Screening films that contain titanium by density of states near the Fermi level

The task is to find, among 10 films that contain titanium, a crystal with a density of states near the Fermi level of 0.50 states/eV per atom, to within 0.02 states/eV per atom. Each candidate is calculated separately with PBEsol in the unnamed plane-wave code. Earlier calculations provide a useful starting point. The table lists the mean nearest-neighbour distance of every candidate.

```
candidate          crystal structure    film  mean nearest-neighbour distance (Å)
Ti2CoCuSb2(11-20)                R3m   8.4 Å                                2.464
ZrTiNbN3(010)                   Imm2   4.4 Å                                2.137
Ti3Nb3Bi2(10-10)                 R32  10.8 Å                                2.692
TiNbAlC(11-20)                 P-6m2   4.6 Å                                2.220
Ti2NiPtSi2(100)               Pmn2_1   7.4 Å                                2.386
TiNbSi4(010)                    Amm2   7.0 Å                                2.466
HfTi(010)                         Cm   4.6 Å                                2.768
TiVO4(010)                        Pc  13.7 Å                                1.836
TiWSi2Ge2(110)                  F222   4.1 Å                                2.469
Ti4HgPbC2(11-20)               P-6m2   4.7 Å                                2.247
```

In earlier results for films that contain titanium, crystals with a larger mean nearest-neighbour distance mostly show a higher density of states near the Fermi level. The choice of candidate follows this trend.

The first candidate is Ti2CoCuSb2(11-20), which gives 0.66 states/eV per atom. The value is above the target. We therefore choose Ti2NiPtSi2(100), which has a smaller mean nearest-neighbour distance of 2.386 Å, and obtain 0.81 states/eV per atom. This is a setback. Ti2NiPtSi2(100) lands further from the target, contrary to the rule of thumb, which shows that the mean nearest-neighbour distance is not the only factor. We keep searching. We are above the target, so the next crystal should have a smaller mean nearest-neighbour distance. TiNbAlC(11-20) fits, with 2.220 Å, and gives 0.76 states/eV per atom. Too high. To bring the value down, we move to a smaller mean nearest-neighbour distance. The next candidate is ZrTiNbN3(010) with 2.137 Å, and it gives 0.49 states/eV per atom. We are now within the tolerance, so this is the crystal the search was meant to find.